To find the strain along [1-100] under uniaxial stress that gives AlInSbN (R3m) a volume per atom of 22.24 Å³ (within 0.01 Å³), I ran a series of PBE calculations in VASP 6.6.1. Only the following settings can be run: -2.25, -1.5, -0.75 and 0 %.

At -1.5 % the result is 22.20 Å³. Here it helps to recall that stretching a crystal usually gives it more volume. The value is currently too low, so the next run uses 0 % and gives 22.27 Å³. Fitting a straight line to the last two runs gives roughly -0.64 %. Taking the nearest available setting, -0.75 %, the result is 22.24 Å³. That is within tolerance of the target, so the search stops here.